Calculations with PBEsol in VASP were made, one candidate at a time, to find which of 11 crystals of space group P2/m reached a formation energy of -0.671 eV/atom, within 0.060 eV/atom.

The search made use of the mean atomic mass, known for every candidate, as listed in the following table.

| candidate | mean atomic mass (u) |
|---|---|
| YSc4BN6 | 30.30 |
| Al8CoNi4Ag | 44.10 |
| ScInTe2Se | 98.79 |
| NbVMo2 | 83.94 |
| Sc2AlInN4 | 35.97 |
| Ag3PdSn4 | 113.11 |
| Al5Cu2Ru3 | 56.52 |
| Co3Cu5 | 61.82 |
| BaSrAs4O12 | 39.81 |
| RbMg4ScAs4 | 52.73 |
| AlCo2Ag3 | 78.08 |

Earlier results for crystals of space group P2/m showed that those with a higher mean atomic mass mostly had a higher formation energy, and this guided the choice of candidates. Starting with Al5Cu2Ru3, the formation energy was found to be -0.565 eV/atom. The result was too high. A candidate with a lower mean atomic mass was therefore chosen, RbMg4ScAs4 at 52.73 u, and it gave -0.667 eV/atom. It was thus the crystal the search had aimed at, and no further candidates were examined.